## Target volume per atom among crystals of three elements

Among 11 crystals of three elements, a crystal with a volume per atom of 11.5 Å³, within 0.5 Å³, is sought. Each candidate is calculated in turn with PBE+U using VASP 6.6.1.

The mean atomic mass of each candidate is already known and is listed below.

| candidate | structure | mean atomic mass (u) |
|---|---|---|
| Rb5FeO4 | Pmn2_1 | 55 |
| EuIn4Au | Cmcm | 135 |
| RbGd2Si4 | Ima2 | 73 |
| InCo6O8 | I4/mmm | 40 |
| Cs3CoO3 | P2_1/c | 72 |
| CdNi7O8 | Amm2 | 41 |
| EuCo2C2 | I4/mcm | 59 |
| NaCoF4 | Pbcn | 26 |
| EuRuGe2 | Pnma | 100 |
| CsVF6 | P4_2/mcm | 37 |
| LuYCu2 | Heusler | 98 |

The choice of candidates follows a trend seen in earlier results for crystals of three elements, where a higher mean atomic mass mostly goes with a larger volume per atom.

For EuIn4Au, the first candidate, the volume per atom comes out as 26.2 Å³. The result is too high. The next candidate, CdNi7O8, has a lower mean atomic mass (41 u) and gives 11.8 Å³. The search ends here, since this crystal meets the target within the tolerance.